At which pressure does the minimum direct gap of SiGeO4 (C2/m) reach 2.95 eV, within 0.02 eV? Calculations with PBEsol in GPAW 26.7.0 answer this. The choice is limited to 0, 1.5, 3 and 6 GPa, since runs are possible only there.

A first run at 0 GPa yields 2.92 eV. Too low at the end of the range: the first run leaves only one side to search. Running 3 GPa next gives 3.07 eV.

With the target bracketed by 0 GPa and 3 GPa, the next run, at 1.5 GPa, gives 3.00 eV. The search ends without a match. Settings 0 GPa and 1.5 GPa are neighbours whose results enclose 2.95 eV, yet both miss the tolerance. The best available is 0 GPa (2.92 eV), and interpolating between the two gives about 0.6 GPa.